We want the thickness of a film with (100) faces at which HfO2 (P4_2/nmc) has an electron affinity of 1.99 eV. A deviation of up to 0.01 eV is acceptable. The calculations use PBE in GPAW 26.7.0. The crystal structures were relaxed beforehand with PBEsol. Only the settings 3.6, 7.1, 10.7 and 14.2 Å are open to us.

The search starts at 10.7 Å, which gives 1.89 eV.

We are below the target. To learn the direction, a second run is needed. At 7.1 Å it gives 1.99 eV.

The result is close enough to 1.99 eV. The search is complete after two runs.